Screening crystals that contain zirconium for a target band gap on the k-point mesh

We have 10 crystals that contain zirconium and want the one whose band gap on the k-point mesh is 3.30 eV, give or take 0.10 eV. Each candidate is calculated separately with PBE+U in VASP. Gaps under 0.1 eV are given as zero.

Here are the formation energies of the candidates, taken from calculations done before:

\begin{tabular}{lr}
\hline
candidate & formation energy (eV/atom) \\
\hline
Zr3MnO4F6 (Fm-3m) & -3.708 \\
ZrMn4Pb5O15 (Pmm2) & -1.857 \\
ZrZnNiO4 (C2) & -2.369 \\
ZrMn9O15 (Cm) & -2.036 \\
Zr2Fe4O9 (P3c1) & -2.477 \\
EuZrS3 (Pnma) & -2.092 \\
Gd4ZrNiBi9 (P2/c) & -0.414 \\
Ba5ZrV4O15 (P1) & -3.060 \\
KZrMnF7 (Cmcm) & -3.619 \\
K4Zr3V2O12 (P-3m1) & -2.897 \\
\hline
\end{tabular}

Among crystals that contain zirconium, a higher formation energy has mostly gone together with a smaller band gap on the k-point mesh in earlier results, and we can use that to pick candidates.

First up is ZrMn4Pb5O15, with a band gap on the k-point mesh of 0.00 eV. That is too low, so the next candidate should have a lower formation energy: Zr3MnO4F6, with −3.708 eV/atom. It gives 3.36 eV. So this crystal is the one, found after two runs.